### Searching among crystals that contain germanium for a chosen band gap

Among 14 crystals that contain germanium, the aim is one with a band gap of 1.54 eV, give or take 0.07 eV. The band gap is calculated with HSE06 in the unnamed plane-wave code for one candidate after another. Structural relaxation was done beforehand, with r2SCAN+rVV10.

Each candidate comes with a known mean atomic mass, shown in the following table.

```
candidate          mean atomic mass (u)
GeTe2 (CdI2 type)                 109.3
AlGeTe3 (P-31m)                    96.5
Ge3SnO4 (I4mm)                     50.1
GeS (Pnma)                         52.3
Pd2SiGeS6 (Cm)                     50.6
Sc2GeS4 (R3m)                      41.5
In2Ge2Te5 (P-3m1)                 112.5
Sc2GeSe4 (R3m)                     68.3
Ge2SeS (Pmc2_1)                    64.1
GeSnPb6Se8 (Cm)                   129.1
GeBiSbTe4 (R3m)                   130.5
GeSe (Pnma)                        75.8
GeBi2Te4 (R-3m)                   143.0
Ge2As2Te5 (P-3m1)                 103.7
```

For crystals that contain germanium, earlier calculations suggest that the band gap is mostly smaller when the mean atomic mass is higher. The choice of candidates follows that trend. First up is GeSe, with a result of 1.36 eV. Since the value is below the target, Ge2SeS follows, its mean atomic mass of 64.1 u being lower. It returns 1.53 eV. That matches the target of 1.54 eV, so this crystal is the one sought.